We search for the biaxial strain in the (0001) plane at which the volume per atom of SnS2 (CdI2 type) equals 20.9 Å³ within 0.1 Å³, using revPBE+D3(BJ) in CP2K 2026.2. Runs can only be done at -3.6, -2.4, -1.2 and 0 %. Nothing in between is available.

The first run, at 0 %, gives 21.5 Å³. The value so far is too high. Since stretching a crystal usually gives it more volume, the next run moves to -1.2 %, which gives 21.2 Å³. A straight line through the two latest runs crosses the target at about -2.4 %. The run at -2.4 %, nearest to this, gives 20.9 Å³. This lies within the tolerance, and the search ends.